### A search for a set Debye temperature across crystals of space group Cm that contain sulfur

Among 12 crystals of space group Cm that contain sulfur, we look for one whose Debye temperature equals 269 K within 5 K. UPET calculates the Debye temperature at the PET-OMAD-S level for one candidate at a time.

Earlier calculations supply the volume per atom for every candidate. The table collects these values.

```
candidate      volume per atom (Å³)
Li2Ga2SeS3                   20.354
Sn5Pb5Te4S6                  27.875
Mg2ZnCdSeS3                  22.996
Cd4TeS3                      26.903
AlGa3Te2S4                   25.075
Cd2Cu4Sn2Te7S                28.322
Zn3CdS4                      20.537
GaInS3                       21.034
K3NaAg8S6                    21.546
Mg6Se5S                      25.516
Mg4Te3S                      30.247
Mg5TeSe3S                    20.781
```

For crystals of space group Cm that contain sulfur, earlier results link a larger volume per atom to a lower Debye temperature in most cases, and the search follows this trend. The first calculation, for Mg5TeSe3S, returns a Debye temperature of 372 K. Too high. The next choice is Cd4TeS3, with a larger volume per atom of 26.903 Å³, and it returns 193 K. A linear estimate places the target at about 24.304 Å³ in volume per atom, so we run AlGa3Te2S4, whose volume per atom of 25.075 Å³ is nearest. The result is 244 K. Fitting a straight line to the last two points gives a volume per atom of roughly 24.179 Å³. Of the remaining crystals, Mg2ZnCdSeS3 comes closest at 22.996 Å³. It yields 269 K. This crystal satisfies the target of 269 K within the tolerance, and the search closes after four runs.